The question is which of 13 crystals that contain oxygen has an effective electron mass within 0.01 mₑ of 0.44 mₑ. PBEsol calculations in CP2K 2026.2 are done for one candidate at a time. The following table gives the minimum direct gap of every candidate. These values come from earlier calculations.

| candidate | minimum direct gap (eV) |
|---|---|
| ZnGa4CdO8 (F-43m) | 1.94 |
| HfAl2PbO6 (P4/mmm) | 2.95 |
| Ga2O3 (C2/m) | 1.95 |
| La2ScAlO6 (P4/mmm) | 2.69 |
| HfGe2SnO8 (Cmm2) | 1.40 |
| NaLaSn2O6 (Fm-3m) | 0.99 |
| SiGeO4 (P312) | 4.03 |
| SiGe2SnO8 (P-1) | 1.24 |
| Sr5Se4O (I4/mmm) | 1.81 |
| KHf2BiO6 (I-42m) | 2.10 |
| Mg2HfTiO6 (Fm-3m) | 1.18 |
| KPH2SeO3 (Cm) | 3.81 |
| Pb2SO5 (C2/m) | 2.99 |

For crystals that contain oxygen, earlier results indicate that the effective electron mass is mostly larger when the minimum direct gap is larger. This rule guided the next choice.

The search begins with Pb2SO5, which gives 0.54 mₑ. The result is too high, so a crystal with a smaller minimum direct gap is chosen next: KHf2BiO6, with 2.10 eV. It gives 0.40 mₑ. A straight line through the last two results puts the target at a minimum direct gap of about 2.35 eV. Of the crystals left, La2ScAlO6 comes nearest, at 2.69 eV, and gives 0.44 mₑ. The result matches the target of 0.44 mₑ, so this is the crystal sought. The search took three runs.